### Candidate selection for a required elastic constant C12 among crystals of space group I4/mmm that contain oxygen

This memo sets out a search among 13 crystals of space group I4/mmm that contain oxygen for an elastic constant C12 of 142 GPa within 10 GPa, calculating one candidate at a time with MACE-MPA-0 in MACE. The table below lists the volume per atom of every candidate, as obtained in earlier calculations.

| candidate | volume per atom (Å³) |
|---|---|
| Lu2CuO4 | 11.9 |
| Y2AgO4 | 13.7 |
| Hf3Nb2O10 | 10.8 |
| Zr3Hf2O10 | 11.2 |
| Sr4N2O | 21.8 |
| Ca2ZnCl2O2 | 16.7 |
| Rb2Li2Br2O | 25.3 |
| Ta2AlRuPb4O12 | 13.0 |
| BaO2 | 17.4 |
| Ag2HgO2 | 16.5 |
| Na5Au3O4 | 16.6 |
| Na5Ag3O4 | 16.9 |
| Sr2TiO4 | 14.0 |

In crystals of space group I4/mmm that contain oxygen, earlier calculations show the elastic constant C12 tending to be lower when the volume per atom is larger. Candidates are chosen with this in mind.

Starting with Na5Au3O4, the elastic constant C12 comes out at 26 GPa. This is below the target, so a crystal with a smaller volume per atom was chosen next: Lu2CuO4, whose volume per atom is 11.9 Å³. It gives 166 GPa. The straight line through the two latest results meets the target at a volume per atom of about 12.7 Å³. Among the remaining crystals Ta2AlRuPb4O12, with 13.0 Å³, is closest, and its result is 137 GPa. That matches the target of 142 GPa, so this is the crystal being looked for.